I searched for the share of Mg replaced by Zn at which the calculated effective electron mass of Mg4SiSnO8 (F-43m) equals 0.24 mₑ within 0.01 mₑ. All runs used PBEsol in Quantum ESPRESSO 7.5. Only a fixed set of settings could be run, namely 0, 25, 50, 75 and 100 %.

The first run, at 50 %, gave 0.28 mₑ. The value was too high. Since one run alone does not indicate the direction, a second run followed at 75 %, giving 0.26 mₑ. According to a linear estimate, the target lies at about 100 %. The run at 100 %, as close to this as the settings allow, gave 0.24 mₑ. With this value inside the tolerance, I ended the search, having made three runs.